Goal: an ionisation energy of 5.82 eV ± 0.09 eV among 11 films with (100) faces. Candidates are calculated one by one (PBE, VASP). Known band gaps of the candidates, from earlier calculations:

```
candidate            crystal structure                     film  band gap (eV)
TiO2(100)                         C2/m                   17.6 Å           2.73
HfSnO4(100)                       C2/m                    5.3 Å           1.52
Al3AsP2(100)                    Pmn2_1                    9.9 Å           0.97
Sr3Cd3Ge3Te8S4(100)                  –   13 Å, S at the surface           0.80
Cd2SeS(100)                     Pmn2_1                    6.4 Å           1.60
SnPbSe2(100)                    P4/nmm                    4.3 Å           1.30
Si2Ge3Sn(100)                   Pmn2_1          8.2 Å, H-capped           1.20
SrTiO3(100)                     I4/mcm                   11.1 Å           2.49
BAsO4(100)                         I-4                    6.9 Å           3.30
GaAlN2(100)                          –  10 Å, Al at the surface           2.31
Bi2Se3(100)                       Pnma                    5.8 Å           1.04
```

The choice is guided by earlier results for films with (100) faces: a larger band gap mostly means a higher ionisation energy. For SrTiO3(100), tried first, the ionisation energy comes out at 6.18 eV. Too high, hence GaAlN2(100), with band gap 2.31 eV, which is smaller. It gives 5.85 eV. This matches 5.82 eV within the tolerance, so this crystal is the one looked for.